**Finding the pressure that gives MnSnO3 (R-3) the wanted volume per atom**

This entry tracks the search for the pressure that brings the volume per atom of MnSnO3 (R-3) to 11.478 Å³, within 0.040 Å³, using rigid-ion Morse calculations in LAMMPS. Runs exist for 0, 3, 6, 9 and 12 GPa and for no other settings.

At 0 GPa, the first result is 12.161 Å³. The value so far is too high. Since pressure lowers the volume per atom, the next setting to try is 6 GPa, which gives 11.673 Å³.

The last two points, joined by a straight line, hit the target at about 8.4 GPa. At 9 GPa, the nearest setting on offer, the result is 11.468 Å³. This is close enough to the target of 11.478 Å³, and the search ends after three runs.